We sought the share of Se replaced by S at which Bi4TeSe5 (C2/m) had a density of 6.754 g/cm³, within 0.040 g/cm³, and answered the question with PBE+D3 in CP2K 2026.2. No settings other than 0, 40, 60, 80 and 100 % could be used for the runs.

The value obtained in the first run, at 60 %, was 7.083 g/cm³.

The value was too high. Since one run alone did not indicate the direction, a second one followed at 100 %, giving 6.767 g/cm³.

The result was therefore close enough to the target of 6.754 g/cm³, and no further runs were made.